This memo tracks a search over 9 crystals of space group Cm. Target band gap: 4.095 eV, within 0.200 eV. Runs use PBE in CP2K, one crystal at a time.

From earlier calculations, the mean nearest-neighbour distance of every candidate is known. It is listed below.

<table>
<tr><th>candidate</th><th>mean nearest-neighbour distance (Å)</th></tr>
<tr><td>ScAlGa2In2N6</td><td>1.997</td></tr>
<tr><td>Al3In3Sb3As2P</td><td>2.602</td></tr>
<tr><td>Al3In3SbAs2P3</td><td>2.479</td></tr>
<tr><td>TaNbCoO6</td><td>1.879</td></tr>
<tr><td>AlGa3Sb3As</td><td>2.602</td></tr>
<tr><td>Al5CoNi</td><td>2.524</td></tr>
<tr><td>Y2SiGeO7</td><td>1.796</td></tr>
<tr><td>Al4Ni3</td><td>2.439</td></tr>
<tr><td>Li4SiGeO6</td><td>1.771</td></tr>
</table>

Earlier results for crystals of space group Cm show that a larger mean nearest-neighbour distance mostly goes with a smaller band gap. This guides the choice.

Start: AlGa3Sb3As, with a band gap of 0.000 eV. Too low. We choose Li4SiGeO6, with a smaller mean nearest-neighbour distance of 1.771 Å. It gives 4.015 eV. The target was 4.095 eV. This crystal meets it, so the search stops.